At which share of Sb replaced by Bi does the maximum zone-centre vibration frequency of Sb2Te3 (R-3m) come to 156.58 cm⁻¹, within 1.00 cm⁻¹? This is found out here by a series of calculations with r2SCAN+D3(BJ), carried out in the unnamed code. Runs are restricted to a fixed set of settings, namely 0, 25, 50, 75 and 100 %.

The first run is made at 50 %, and a value of 161.75 cm⁻¹ is obtained. So far the value is too high. One run is not enough to show which way to go, so the calculation is repeated at 25 %, giving 167.97 cm⁻¹. If a straight line is drawn through the last two results, the target is reached at about 71 %. The run is made at the nearest available setting, 75 %, and gives 156.09 cm⁻¹. The difference from the target, 156.58 cm⁻¹, is now within the tolerance, so the search can be ended.